Which of 9 crystals that contain copper has a minimum direct gap of 2.729 eV, within 0.060 eV? We calculate the minimum direct gap for one candidate at a time, using HSE06 in VASP. The structures used here come from an earlier relaxation with r2SCAN.

Below is the known mean atomic mass for each candidate.

```
candidate,mean atomic mass (u)
GaCuSe2 (I-42d),73
Cu3AgCl4 (P-43m),55
AlCuS2 (P6_3/mmc),39
Sr2Cu2SeSF2 (P4mm),56
CaCuAs (P6_3/mmc),60
InCu2BS4 (I-4),48
MgCu2GeTe4 (I-4),92
TiCu2HgS4 (I-42m),63
InCuSi2O6 (R3),33
```

I used a trend from earlier results for crystals that contain copper. In these, a higher mean atomic mass mostly comes with a smaller minimum direct gap.

First we calculate MgCu2GeTe4. It gives 0.819 eV. The result is below the target. The next candidate should have a lower mean atomic mass. We choose InCu2BS4, at 48 u. It gives 2.483 eV. From the last two results, a straight line suggests a mean atomic mass near 41 u. We take AlCuS2, whose mean atomic mass is 39 u. The result is 2.748 eV. That matches the target of 2.729 eV within the tolerance. The search ends with this crystal.